Which of 10 crystals of four elements had an elastic constant C11 of 104 GPa, within 10 GPa? To find out, we calculated the elastic constant C11 of one candidate at a time, using SevenNet-l3i5+D3(BJ) in SevenNet 0.13.0.

The formation energy of each candidate was already known from earlier calculations. We listed these values in the table below.

| candidate | formation energy (eV/atom) |
|---|---|
| MgZn2Cd3Te6 (P3m1) | -0.4293 |
| K2CdI2F2 (P4/mmm) | -1.9891 |
| HfSi2SnO8 (I-4m2) | -2.7103 |
| ZnGaTlO4 (R3m) | -1.3580 |
| ScGaIn4N6 (P3) | -0.3906 |
| AlGaCu2O4 (P-3m1) | -1.7197 |
| YGaIn4N6 (P3) | -0.3716 |
| Ba2HgB2O6 (R-3m) | -2.3167 |
| Mg2TiSiO6 (R3) | -2.8838 |
| Rb3Ta3B2O12 (P-62m) | -2.6628 |

Among crystals of four elements, a higher formation energy had mostly gone together with a lower elastic constant C11 in earlier results. This pattern helped us decide which candidate to try.

As the first candidate we took AlGaCu2O4. The result was 249 GPa. This was too high, so next we chose a crystal with a higher formation energy: MgZn2Cd3Te6, whose formation energy is -0.4293 eV/atom. It gave 56 GPa. The result was below the target. We therefore picked ZnGaTlO4, with a lower formation energy of -1.3580 eV/atom, and got 199 GPa. The results and the rule behind the search told us that the wanted crystal should have a formation energy between -1.3580 eV/atom and -0.4293 eV/atom. Since no candidate we had not yet tried lay in that range, we stopped there. Of the crystals we computed, MgZn2Cd3Te6 came closest, with a value of 56 GPa.